InBiTeSe2 (single layer): setting the band gap by varying the biaxial strain in its plane

At which biaxial strain in its plane does the band gap of InBiTeSe2 (single layer) come to 2.00 eV, within 0.01 eV? This was determined from PBE0@PBE calculations in GPAW. The crystal structures had been relaxed beforehand with PBEsol, a different method from the one used here. The available settings are limited to -1, -0.5, 0, +0.5 and +1 %.

A first calculation was made at +1 %, giving 2.13 eV. The first run was made at an extreme of the available settings, and its result was too high. Only settings on one side therefore remain, so 0 % was tried next. This gave 2.09 eV.

The last step went the right way but not far enough, so -0.5 % is tried next. It gives 2.04 eV. A straight line through the last two runs reaches the target at about -0.90 %. The nearest available setting is -1 %, which gives 2.00 eV. The result is close enough to the target of 2.00 eV, and four runs were needed in total.

A summary of all runs, in the order of execution, is given here.

| strain (%) | band gap (eV) |
|---|---|
| 1 | 2.13 |
| 0 | 2.09 |
| -0.5 | 2.04 |
| -1 | 2.00 |